We look for the strain along [001] under uniaxial stress at which the density of Ag3Au (Cmmm) reaches 12.189 g/cm³, within 0.007 g/cm³, using PBE in VASP. Runs can only be done at -1.5, 0, +1.5 and +3 %.

A first run at +1.5 % returns 12.064 g/cm³. So far the result is too low. Given that stretching a crystal usually lowers its density, 0 % is the natural next step, and it gives 12.126 g/cm³. Next, a linear estimate: about −1.5 %. The nearest available setting is −1.5 %, and it gives 12.189 g/cm³. The target of 12.189 g/cm³ is thus met within the tolerance after three runs.